This search determines the share of Se replaced by Te that gives Ta2W2Se5S3 (P3m1) a formation energy of -0.73 eV/atom within 0.02 eV/atom. Each run is an rVV10 calculation in VASP. No runs can be made at settings other than 0, 20, 60, 80 and 100 %.

The initial run is at 60 %. It gives -0.49 eV/atom. Too high so far. To find out which way to go, a second run is made at 0 %, with the result -0.72 eV/atom. This is within the tolerance, and the search ends here.